## A survey of crystals with the rutile structure in pursuit of a target band gap

Which of 14 crystals with the rutile structure has a band gap of 1.3 eV, within 0.2 eV? The band gap is calculated with PBEsol in CP2K, one candidate at a time. Before these calculations, the structures were relaxed with a different method, r2SCAN. The mean atomic mass is already known for each candidate and is listed in the following table.

| candidate | mean atomic mass (u) |
|---|---|
| PtF2 | 77.69 |
| NiF2 | 32.23 |
| SiO2 | 20.03 |
| MnF2 | 30.98 |
| ZnF2 | 34.46 |
| NbO2 | 41.63 |
| Ti2N | 36.58 |
| RuO2 | 44.36 |
| CaF2 | 26.02 |
| HfO2 | 70.16 |
| FeF2 | 31.28 |
| TaO2 | 70.98 |
| IrO2 | 74.74 |
| SnO2 | 50.24 |

For crystals with the rutile structure, earlier work suggests a general tendency: where the mean atomic mass is higher, the band gap is mostly smaller. The search makes use of this.

Beginning with MnF2, the band gap is found to be 2.1 eV. With the value above the target, Ti2N is chosen for its higher mean atomic mass of 36.58 u. Its result is 0.0 eV. A linear estimate from the last two results gives a mean atomic mass of about 33.11 u. NiF2 is nearest among those left. Its mean atomic mass is 32.23 u, and it gives 1.2 eV. The result identifies this crystal as the one sought, which concludes the search.